For Ga2O3 (R-3c), the task is to tune the biaxial strain in the (0001) plane until the minimum direct gap is 4.04 eV to within 0.02 eV. The calculations were done with HSE06@PBE in GPAW. For the geometries, I used structures that had already been relaxed with PBE, a different method. Runs are limited to -1, -0.5, 0, +0.5 and +1 %, and no other settings are available.

First run: 0 %, giving 4.15 eV. Too high. With only one point it isn't clear which way to move, so I tried +1 % next and got 3.90 eV. From the last two runs, a linear estimate gives about +0.44 %. The next run is at +0.5 %, the closest setting available, and it gives 4.04 eV. That's within the tolerance, so the search is done.

Here is the complete set of runs in the order they were made:

```
strain (%),minimum direct gap (eV)
0,4.15
1,3.90
0.5,4.04
```